Out of 12 crystals of space group P-4m2 that contain tellurium, one with a minimum direct gap of 1.10 eV is sought, within 0.06 eV. Each candidate is calculated in turn with HSE06@PBE in GPAW 26.7.0. The crystal structures were relaxed beforehand with PBEsol. For each candidate, the mean atomic mass is already available:

| candidate | mean atomic mass (u) |
|---|---|
| Pb2TeSe | 155 |
| Be4Te3Se | 62 |
| Ca4Te3Se | 78 |
| Zn2TeSe | 84 |
| MgZn2Te3 | 90 |
| Zn4TeSeS2 | 67 |
| MgCd3Te4 | 109 |
| ZnPbTe2 | 132 |
| Cd2TeS | 96 |
| CdSnTe2 | 122 |
| ZnCd3Te4 | 114 |
| Zn4Te3Se | 90 |

Earlier results for crystals of space group P-4m2 that contain tellurium show that those with a higher mean atomic mass mostly have a smaller minimum direct gap. This guides the choice of the next candidate.

The first calculation, for Zn4TeSeS2, gives 1.96 eV. The result is above the target. A crystal with a higher mean atomic mass is next, MgCd3Te4 at 109 u, and it gives 1.85 eV. That is too high, so the next candidate has a higher mean atomic mass: ZnPbTe2, with 132 u. It gives 1.73 eV. The value lies above the target, so the next candidate needs a higher mean atomic mass. Pb2TeSe, with 155 u, gives 1.11 eV. That settles it: this is the crystal that was looked for.